Here, PBE calculations in VASP 6.6.1 locate the pressure that gives MgZnF4 (I4_1/amd) a band gap of 4.33 eV to within 0.01 eV. Only the settings 0, 2.5, 5 and 7.5 GPa are available for this search.

The search begins at 5 GPa, which yields 4.54 eV. This is above the target. One run does not show which way to move, so a second run follows at 7.5 GPa. It gives 4.63 eV. A straight line through the last two runs reaches the target at about -0.8 GPa. The nearest available setting is 0 GPa, and it gives 4.34 eV. This meets the target of 4.33 eV within the tolerance, so no further run follows.

The table that follows collects the runs described above in chronological order.

| pressure (GPa) | band gap (eV) |
|---|---|
| 5 | 4.54 |
| 7.5 | 4.63 |
| 0 | 4.34 |